At which biaxial strain in the (100) plane does the minimum direct gap of Ag2GeS3 (Cmc2_1) come to 1.08 eV, within 0.01 eV? We run r2SCAN calculations in VASP 6.6.1 to find out. We restrict the search to 0, +0.8, +1.6 and +2.4 %, since the setup allows runs at these settings only.

Our first run uses 0 % and returns 1.11 eV. At the outermost setting the first run gives a value that is too high. The remaining candidates all lie on one side, and the next run, with +1.6 %, gives 1.04 eV. The last two runs define a straight line that meets the target at roughly +0.69 %. We take +0.8 %, the nearest available setting, and obtain 1.08 eV. This is within the tolerance, so the search ends.